The longitudinal speed of sound of AlN (wurtzite) was to be brought to 10.90 km/s, within 0.03 km/s, by choice of the pressure. The runs used PET-OMAD-S in UPET 0.3.1. The set of settings was fixed in advance at 0, 5, 10, 15 and 20 GPa, so runs could be made at these values only.

The run at 5 GPa came first and gave 10.62 km/s.

The result fell short of the target, but a single run gave no direction. A second run at 10 GPa gave 10.81 km/s.

This moved toward the target without reaching it, so the search went further, to 15 GPa, which gave 10.84 km/s.

A straight line through the last two runs reached the target at about 25.0 GPa. The nearest setting available, 20 GPa, gave 10.91 km/s.

This was within the tolerance, and the search ended after four runs.